We look for the biaxial strain in the (001) plane that brings the mean nearest-neighbour distance of Y2C3 (I-43d) to 1.7905 Å within 0.0006 Å, using r2SCAN in VASP. Only 0, +0.75, +1.5 and +2.25 % are available as settings for the runs.

We start at 0 % and obtain 1.8027 Å. We start at the end of the available settings, and the value comes out too high. The remaining settings all lie on one side, so we take +0.75 % next and find 1.7984 Å. A straight line through the last two runs reaches the target at about +2.13 %. The nearest available setting, +2.25 %, gives 1.7906 Å. That is close enough to the target 1.7905 Å, and the search ends. It takes three runs in total.

All runs from the steps above appear below, in the order of calculation.

```
strain (%)  mean nearest-neighbour distance (Å)
0                                        1.8027
0.75                                     1.7984
2.25                                     1.7906
```